## Finding the biaxial strain in the (001) plane that gives Ga4SbAs2P (P-42m) a chosen density

The task: find the biaxial strain in the (001) plane at which the density of Ga4SbAs2P (P-42m) comes to 4.85 g/cm³, within 0.01 g/cm³. The runs use PBE in SIESTA. Each run must use one of the listed settings. These are 0, +1, +2 and +3 %.

The search begins at +3 %, with a result of 4.69 g/cm³. Our value is too low. Because stretching a crystal usually lowers its density, the search moves toward +1 %. That run gives 4.79 g/cm³. Draw a straight line through the last two results. It hits the target at about -0.2 %. We run the nearest setting, 0 %, and get 4.85 g/cm³. Close enough. The target of 4.85 g/cm³ is reached, and the search ends after three runs.